# Finding a wanted density among crystals of space group I4_1/amd

Using PET-OMAD-S+D3(BJ) in UPET, I calculate the density of one candidate at a time until one of 8 crystals of space group I4_1/amd reaches 5.584 g/cm³, within 0.090 g/cm³.

For every candidate I already know the mean atomic mass, as the following table shows.

| candidate | mean atomic mass (u) |
|---|---|
| LuVO4 | 48 |
| SnO2 | 50 |
| SiO2 | 20 |
| HfTiO4 | 48 |
| LuInN2 | 79 |
| ScInN2 | 47 |
| GeO2 | 35 |
| HfSnO4 | 60 |

Earlier results for crystals of space group I4_1/amd show that those with a higher mean atomic mass mostly have a higher density. I use this to guide my choice.

First I calculate LuVO4, which gives 6.377 g/cm³.

The result lies above the target. Next I take ScInN2, with a lower mean atomic mass of 47 u, and obtain 6.717 g/cm³.

I expected ScInN2 to come closer, but its result moved away from the target. The mean atomic mass is clearly not all that counts, so I continue. Since the value is too high, I choose a crystal with a lower mean atomic mass, namely GeO2 at 35 u. Its result is 5.595 g/cm³.

So this is the crystal the search was after, and I stop here.